Which pressure brings the band gap of ZrSnPb2O6 (I4/m) to 2.15 eV, within 0.01 eV, was established by successive PBEsol calculations with VASP. Only the settings 0, 4, 8 and 16 GPa can be examined, as the runs are restricted to these values.

At 8 GPa, the initial run yields 2.20 eV. This is too high, and a single run does not show in which direction to move, so a second calculation is made at 0 GPa. It gives 2.24 eV. Drawing a straight line through the last two points suggests a setting of about 18.0 GPa. The calculation at 16 GPa, the nearest possible value, gives 2.15 eV. That result falls within the tolerance, which brought the search to an end.